Task: find the strain along [010] under uniaxial stress at which the transverse strain of WMo5N6 (C2/m) reaches −0.5 %, within 0.1 %. Calculations with PBEsol in the unnamed code. Runs are available only at -2, -1, +1 and +2 %.

First run at −2 % gives 0.5 %. Because a crystal that is stretched in one direction usually shrinks across it, a value that is too high calls for a step toward −1 %. Run at −1 %: 0.3 %.

From a linear fit to the last two runs, target near +3.0 %. Closest setting +2 % gives −0.5 %. This is within the tolerance around the target of −0.5 %, so the search ends here after three runs.